The question here is which pressure brings the lattice parameter a of Ta2Nb3N5 (C2/m) to 10.345 Å, with a tolerance of 0.009 Å. The runs were done with SevenNet-l3i5 in SevenNet. The set of possible settings is limited to 0, 4, 8, 12 and 16 GPa.

At 16 GPa, the first result is 10.304 Å.

So far the result is too low, and pressure usually shortens the lattice parameters. That points to 12 GPa as the next setting. It gives 10.342 Å.

This meets the target of 10.345 Å within the tolerance, so no further runs are needed. In total the search took two runs.